Among 13 crystals that contain molybdenum, we look for one whose density comes to 8.3 g/cm³ within 0.3 g/cm³, calculating the density with PBEsol in VASP for one candidate after another. The table below lists the mean atomic mass, already known, for each of the candidates.

```
candidate          mean atomic mass (u)
TaWMo2As6 (Cm)                    100.6
ZrHfMo4N6 (C2/m)                   61.5
Hf2MoSi6 (I4/mmm)                  69.0
TiMo2CN2 (P-3m1)                   46.6
AuMo (CsCl type)                  146.5
W3MoO12 (Pmmm)                     52.5
Zn3MoN4 (Pmc2_1)                   43.5
TiW2MoSi8 (Cmmm)                   61.3
NbWMo (P3m1)                      124.2
MoSnPbO6 (P312)                    57.5
Ir3Mo3SiGe2 (P-6)                 115.3
Ti2CoMo (P2/m)                     62.7
Ta2ZnMo (Heusler)                 130.8
```

For crystals that contain molybdenum, earlier results suggest a simple guide: a higher mean atomic mass usually comes with a higher density. The choice of candidates follows this rule.

For the first candidate, Ta2ZnMo, the density is found to be 13.5 g/cm³. Being too high, this points towards a lower mean atomic mass. The candidate Hf2MoSi6, with a mean atomic mass of 69.0 u, gives 7.7 g/cm³. Being too low, this points towards a higher mean atomic mass. The candidate TaWMo2As6, with a mean atomic mass of 100.6 u, gives 9.7 g/cm³. The search ends after three runs without a crystal that meets the requirement. Both the values obtained and the guiding rule indicate that a mean atomic mass between 69.0 u and 100.6 u would be needed, yet no untried candidate has a mean atomic mass in that range. Of the crystals examined, Hf2MoSi6 came nearest, with 7.7 g/cm³.